Reaching a target lattice parameter c in CaAgP (P-62m) by adjusting the share of P replaced by As

The question is at which share of P replaced by As the lattice parameter c of CaAgP (P-62m) reaches 4.2671 Å, within 0.0050 Å. Calculations with PBEsol in CP2K are used to answer it. Calculations are available only at 0, 33.3, 66.7 and 100 %.

Starting at 33.3 %, the calculation returns 4.2068 Å.

The result lies below the target. A single run gives no direction, so the next run is at 100 %. This yields 4.2660 Å. The target of 4.2671 Å is thus met within the tolerance. The search ends after two runs.